Calculations with PBEsol in VASP 6.6.1 are used to answer one question: at which biaxial strain in the (110) plane does Cu3SbSe4 (I-42m) reach a volume per atom of 22.03 Å³, within 0.02 Å³? The available settings are limited to -2.25, -1.5, -0.75 and 0 %. Other settings cannot be computed.

At 0 %, the starting point, the value comes out as 22.20 Å³. Here the result is too high. Since stretching a crystal usually gives it more volume, we can tell where to look rather than guess. The next run uses -1.5 %, and it yields 21.89 Å³. From the last two points, a straight line predicts the target at roughly -0.82 %. At -0.75 %, the nearest available setting, we get 22.04 Å³. That is close enough to 22.03 Å³, and we can stop here.